This section determines the share of Ba replaced by Sr at which the lattice parameter a of BaO2 (I4/mmm) reaches 3.713 Å, within 0.010 Å. The question is answered by calculations with SevenNet-l3i5+D3(BJ) in SevenNet 0.13.0. The set of permitted settings comprises 0, 25, 50, 75 and 100 % and nothing beyond these.

At 0 %, the first run produces a value of 3.839 Å. The search began at the edge of the range of settings, where the computed value proved too high. All remaining candidates lie on a single side, and among them 25 % is examined next, with a result of 3.772 Å. Drawing a straight line through the two most recent runs gives an estimate of about 47 %. Of the available settings, 50 % lies nearest, and the run there gives 3.712 Å. This agrees with the target within the tolerance, so no further calculation is required.